Using PBEsol in GPAW 26.7.0 with local orbitals, I searched for the pressure at which Pt (fcc) has a density of states near the Fermi level of 1.79 states/eV per atom, within 0.01 states/eV per atom. I had relaxed the crystal structures with r2SCAN before these calculations. I can only run the calculation at the following settings: 0, 3, 6 and 12 GPa.

My first run was at 12 GPa, and the result is 1.71 states/eV per atom. The first run was at an extreme setting and gave a value that was too low. Only settings on one side of it remain, so I continued with 3 GPa, which gives 1.79 states/eV per atom. The run at 3 GPa gives 1.79 states/eV per atom and meets the target of 1.79 states/eV per atom, after two runs.